Among 15 crystals of 5 elements, we seek one whose estimated Vickers hardness is 4.85 GPa within 0.10 GPa, calculating candidates one by one with PBEsol in the unnamed plane-wave code. Earlier calculations give the volume per atom of each candidate, as listed in the table below.

\begin{tabular}{lr}
\hline
candidate & volume per atom (Å³) \\
\hline
AlIn3SbAsP2 (Pmm2) & 26.8 \\
AlGa3InBP6 (P1) & 19.2 \\
Al3Ga2InSb4P2 (C2) & 26.6 \\
Al3In3SbAs4P (Cm) & 25.8 \\
AlGaIn2As2P2 (Fmm2) & 24.0 \\
AlGa5As3P2N (Pm) & 19.7 \\
Al4Ga2Sb3As2P (Pm) & 25.3 \\
AlGaIn2As3P (Cm) & 24.6 \\
Al2Ga2SbAs2P (P2) & 23.5 \\
AlGa5As3PN2 (Pm) & 18.0 \\
AlGaIn2AsP3 (Cm) & 23.3 \\
Al4Ga2Sb3AsP2 (Pm) & 24.8 \\
AlGaInAsP2 (Cm) & 22.7 \\
AlGaInSb2P (C222\_1) & 27.4 \\
AlGa2In3As2P4 (Cm) & 23.5 \\
\hline
\end{tabular}

The choice is guided by earlier results for crystals of 5 elements, in which the estimated Vickers hardness is mostly lower where the volume per atom is larger.

We begin with AlGa2In3As2P4, which gives 5.59 GPa. To lower the result, a candidate with a larger volume per atom is needed, and Al4Ga2Sb3As2P (25.3 Å³) is calculated next, giving 5.26 GPa. The value lies above the target, and Al3Ga2InSb4P2, whose volume per atom of 26.6 Å³ is larger, is tried next. The result is 4.84 GPa. The result agrees with the target of 4.85 GPa to within the tolerance, so this crystal is the one required.